This search runs through 13 films that contain hafnium one by one. It stops at an ionisation energy of 7.350 eV, within 0.200 eV. All calculations use HSE06@PBE in GPAW 26.7.0. These calculations start from structures relaxed with PBE. The band gap of every candidate is known from earlier calculations. It is listed below.

```
candidate         crystal structure                     film  band gap (eV)
MgHf2O5(010)                   Cmcm                   10.4 Å           5.20
ZrHfSeO3(010)                     –  10 Å, Se at the surface           3.10
HfGeTe4(110)                 Cmc2_1                    3.8 Å           2.00
SrHfCO(11-20)                   R3m                    3.4 Å           1.25
CaHfO2F2(11-20)                 R3m                    3.7 Å           5.72
Hf2Ge3O10(001)                    –   7 Å, Hf at the surface           3.02
HfSiC2(11-20)                   R3m                    9.9 Å           1.50
ZrHfO4(001)                  P2_1/c                   10.8 Å           5.31
Zr2HfO6(010)                      –   8 Å, Hf at the surface           3.49
HfSn3O8(010)                   Cmmm                   10.3 Å           2.79
MgHfN2(110)                   I-42d                    5.1 Å           2.24
HfSiO4(100)                   I-4m2                    5.6 Å           4.96
HfAl2CdO6(11-20)              P-3m1                    5.1 Å           3.98
```

The choice is guided by earlier results for films that contain hafnium. There, a larger band gap usually means a higher ionisation energy.

1. HfSiC2(11-20) is calculated first. It gives 4.135 eV.
2. Too low. HfAl2CdO6(11-20), with a larger band gap of 3.98 eV, comes next. It yields 6.957 eV.
3. This undershoots. The search turns to MgHf2O5(010), whose band gap is larger at 5.20 eV. The result is 8.408 eV.
4. The result exceeds the target. So the search moves to a smaller band gap, picking HfSiO4(100) (4.96 eV). The result is 7.226 eV.

This is the crystal sought. The search ends.